## A target net spin moment per atom among films with (11-20) faces

Question: which of 11 films with (11-20) faces has a net spin moment per atom of 1.65 μB, within 0.06 μB? The net spin moment per atom is calculated with PBE in Quantum ESPRESSO 7.5, one candidate at a time.

The mean nearest-neighbour distance of every candidate is known from earlier calculations and listed below.

```
candidate         crystal structure                    film  mean nearest-neighbour distance (Å)
NaCrSeS(11-20)                  R3m                   5.5 Å                               2.4864
NiCu(11-20)                    R-3m                   3.8 Å                               2.4083
CoRh(11-20)                 WC type                   8.0 Å                               2.4865
VMnBi2(11-20)                 P-3m1                   6.3 Å                               2.7720
CoPd(11-20)                    R-3m                   5.4 Å                               2.4669
VMnN2(11-20)                   R-3m                   7.2 Å                               1.9560
Rb2LiFeF6(11-20)              P-3m1                   9.1 Å                               2.0986
BaMnO3(11-20)              P6_3/mmc                   5.8 Å                               2.0448
TiNbN2(11-20)                 P-6m2                   5.9 Å                               2.0317
TiMo2N3(11-20)                    –  9 Å, Ti at the surface                               2.1011
MnFeTe2(11-20)                P-3m1                   8.3 Å                               2.6605
```

The choice is guided by earlier results for films with (11-20) faces: a larger mean nearest-neighbour distance has mostly come with a larger net spin moment per atom.

The first candidate, TiMo2N3(11-20), gives 0.09 μB. Since the result falls short of the target, the next candidate is chosen with a larger mean nearest-neighbour distance. This is MnFeTe2(11-20), with a mean nearest-neighbour distance of 2.6605 Å, and its calculation yields 1.72 μB. The result is too high. Next comes CoRh(11-20), whose mean nearest-neighbour distance is smaller (2.4865 Å). It gives 1.38 μB. Outcome: none. By the search rule and the results so far, the mean nearest-neighbour distance should lie between 2.4865 Å and 2.6605 Å. No remaining candidate has a mean nearest-neighbour distance in that interval. The nearest value came from MnFeTe2(11-20) (1.72 μB).